Which of 9 crystals that contain indium has an elastic constant C33 of 285.0 GPa within 6.0 GPa? The elastic constant C33 is calculated with MACE-MPA-0 in MACE 0.3.16, one candidate at a time.

Previously calculated mean nearest-neighbour distances of the candidates are given in the table below.

| candidate | structure | mean nearest-neighbour distance (Å) |
|---|---|---|
| Sc2AlInN4 | P3m1 | 2.0332 |
| LaInPt | P-62m | 2.9689 |
| Sc3InO6 | R-3 | 2.0870 |
| AlInO3 | R-3c | 1.9620 |
| Al2InAs3 | P3m1 | 2.4983 |
| ScZn3InO6 | R3m | 2.0186 |
| In3CoCu | P3m1 | 2.6543 |
| Zr2InSi | P6_3/mmc | 2.7425 |
| AlInO3 | P6_3/mmc | 1.9541 |

Previous results for crystals that contain indium link a larger mean nearest-neighbour distance mostly to a lower elastic constant C33, and the choice is based on this.

For the first candidate, ScZn3InO6, the elastic constant C33 is 208.0 GPa. Since the result is too low, we turn to a smaller mean nearest-neighbour distance and take AlInO3 (P6_3/mmc) (1.9541 Å). It gives 300.4 GPa. From the last two results, a straight line suggests a mean nearest-neighbour distance of about 1.9648 Å. AlInO3 (R-3c), with 1.9620 Å, is nearest among the rest and gives 262.4 GPa. Based on the results so far and the search rule, the wanted crystal should have a mean nearest-neighbour distance between 1.9541 Å and 1.9620 Å, but none of the untried candidates falls in this range. The closest result was that of AlInO3 (P6_3/mmc), 300.4 GPa.